# Screening crystals of space group C2/m by mean nearest-neighbour distance

The question for this part of the work was which of 12 crystals of space group C2/m reaches a mean nearest-neighbour distance of 2.482 Å, within 0.040 Å. We answered it with CHGNet 0.3.0+D3(BJ) calculations in the chgnet package, one candidate after another. We started from the known mean atomic mass of all candidates, given in the table below.

```
candidate  mean atomic mass (u)
ZrHf3S8                      74
Ta2ZnO6                      58
Al2Se3                       58
SnSeS                        77
CaCdBr4                      79
MgZnCl4                      39
As2Te3                      107
Al2O3                        20
Al2S3                        30
WMoSe4                       99
ZrPtSe2S2                    85
Sc2InN3                      41
```

For crystals of space group C2/m, previous results indicate that the mean nearest-neighbour distance tends to be larger where the mean atomic mass is higher, and the choice of the next candidate followed this trend.

A first calculation, for WMoSe4, yielded a mean nearest-neighbour distance of 2.534 Å.

The result was too high. We therefore chose a candidate with a lower mean atomic mass, ZrPtSe2S2 with 85 u, and obtained 2.477 Å.

This is the crystal that was sought, so the search ended here after two runs.